Pressure as a control on the Fermi velocity of SiGe2Pb (P3m1)

This section traces a search for the pressure at which the Fermi velocity of SiGe2Pb (P3m1) equals 4.65 ×10⁵ m/s, within 0.02 ×10⁵ m/s, based on TPSS calculations performed in VASP 6.6.1. Before these calculations, the crystal structures had been relaxed with PBE. Calculations are available only at the following settings: 0, 1.5, 3, 4.5 and 6 GPa.

At 0 GPa, the initial run returns 4.30 ×10⁵ m/s. A value that is too low at the very end of the range leaves only one direction open. The search accordingly moves to 1.5 GPa, where the result is 4.46 ×10⁵ m/s.

The last two runs, joined by a straight line, point to roughly 3.3 GPa. At 3 GPa, the closest setting available, the value is 4.57 ×10⁵ m/s. Fitting a straight line to the last two results gives an estimate of about 4.1 GPa. The nearest available choice is 4.5 GPa, where the calculation returns 4.65 ×10⁵ m/s. This meets the target of 4.65 ×10⁵ m/s within the tolerance, which concludes the search after four runs.